We search 13 crystals of three elements for a longitudinal speed of sound of 7.041 km/s, allowing 0.100 km/s. The candidates are calculated one after another with PET-OMat-S, using UPET.

For all candidates, the mean atomic mass is known in advance:

| candidate | mean atomic mass (u) |
|---|---|
| HfCuN2 (I4_1/amd) | 67.51 |
| ZnGeTe2 (P4/mmm) | 98.30 |
| CrMo3N2 (C2/m) | 61.31 |
| Al2NiRh (P4/mmm) | 53.89 |
| LiVSe2 (R-3m) | 53.96 |
| NiPtMo (Imm2) | 116.57 |
| Si10GeSn (Cm) | 39.35 |
| HfTa2N3 (P2/m) | 97.07 |
| ZnAl3Pt12 (P4/mmm) | 155.46 |
| CuPd2Sb (P3m1) | 99.54 |
| HfTaC2 (P-4m2) | 95.87 |
| Al4RhIr3 (Im-3m) | 98.44 |
| ZnIr3N (Pm-3m) | 131.21 |

The choice is guided by earlier results for crystals of three elements, in which a higher mean atomic mass mostly comes with a lower longitudinal speed of sound. For the first candidate, Al2NiRh, the calculation gives 6.223 km/s. Too low. A lower mean atomic mass should help, so the next candidate is Si10GeSn, with a mean atomic mass of 39.35 u. It gives 6.981 km/s. No further crystals need to be checked, since this one is within the tolerance of the target.